# Finding the biaxial strain in the (0001) plane that brings Mg2SiGeO6 (R3) to a chosen minimum direct gap

This search asks which biaxial strain in the (0001) plane gives Mg2SiGeO6 (R3) a minimum direct gap of 4.95 eV, to within 0.02 eV. Each step is a PBE calculation in CP2K. The structures come from an earlier relaxation with LDA. Each candidate setting must come from this list: 0, +0.5, +1 and +1.5 %.

A first calculation at 0 % yields 5.11 eV. The search starts at an extreme setting, and the value there is too high. That leaves only one direction to go. Setting +0.5 % comes next and yields 4.96 eV. This one is within the tolerance, and the search finishes.